The aim of this search is to find the biaxial strain in the (001) plane at which the maximum zone-centre phonon frequency without LO shift of GeO2 (rutile) reaches 800 cm⁻¹, within 5 cm⁻¹. The question is answered with PBE calculations in VASP. It should be kept in mind that the runs are restricted to the settings -3, -1.5, 0, +1.5 and +3 %.

Starting at 0 %, the calculation returns 786 cm⁻¹.
The result so far is too low, but with only one point the direction of change is not yet known. A second run at −3 % gives 841 cm⁻¹.
The runs at −3 % and 0 % fall on either side of the target, and so −1.5 %, lying between them, is chosen next. It yields 813 cm⁻¹.
The target of 800 cm⁻¹ lies between the results for −1.5 % and 0 %, which are neighbouring settings, yet neither result falls within the tolerance. The closest is −1.5 %, with 813 cm⁻¹. A straight line between the two results reaches the target at about −0.8 %.